This section finds, by r2SCAN calculations in VASP 6.6.1, the biaxial strain in the (0001) plane at which the mean nearest-neighbour distance of HfRhGe (P-62m) comes within 0.002 Å of 2.604 Å. Calculations are available only at -3, -2, -1 and 0 %.

An initial calculation at -3 % gives 2.561 Å. The result is too low. The next setting, -1 %, was taken on the side indicated by the fact that stretching a crystal usually moves its atoms apart. It gave 2.591 Å.

The straight line through the previous two results meets the target at roughly -0.1 %, so the next run is at 0 %, the closest setting available. It gives 2.603 Å. This meets the target within the tolerance. No further runs were made.